There are 11 crystals that contain titanium to choose from. We want one with a formation energy of −0.67 eV/atom, give or take 0.10 eV/atom. Each candidate is calculated in turn with PBE in GPAW 26.7.0.

Earlier calculations supply one number per candidate: its volume per atom. The table gives these numbers.

| candidate | volume per atom (Å³) |
|---|---|
| TiWSe2 (P-3m1) | 16.88 |
| Hf2TiNiSi4 (Pm) | 15.48 |
| TiTaMo6 (P4/mmm) | 16.01 |
| Ti3GeO8 (Immm) | 10.48 |
| Ti2O3 (R-3c) | 10.56 |
| TiAlCo2 (P4/mmm) | 12.55 |
| TiAlCoPt (Pmmm) | 14.13 |
| TiSi (Pnma) | 14.95 |
| Na3TiF8 (Cmcm) | 15.01 |
| Ti3Mn (Cmmm) | 15.35 |
| ZrHfTi2N4 (Cmme) | 10.85 |

Earlier results give a useful hint, at least for crystals that contain titanium. The volumes per atom and formation energies mostly move together. So a candidate with a larger volume per atom likely has a higher formation energy. The search begins with Ti3GeO8. The calculation gives −2.63 eV/atom. The result is below the target. We turn to a crystal with a larger volume per atom: TiSi, at 14.95 Å³. Its result is −0.77 eV/atom. This crystal is the one that was sought, and the search stops.